For Si3Ge2Sn2C3 (R3m), the in-plane stress is to be brought to 3.71 GPa, within 0.40 GPa, by choice of biaxial strain in the (0001) plane. Each run is a calculation with PET-OMat-S in UPET 0.3.1. The calculations are restricted to the settings -2, -1, +1 and +2 %.

First run: -1 %, result -2.13 GPa.

With the value too low, the next setting is chosen on the side indicated by physics: more stretching needs more tensile stress. This gives +2 %, with the result 3.96 GPa. The tolerance is met, so no further run is needed.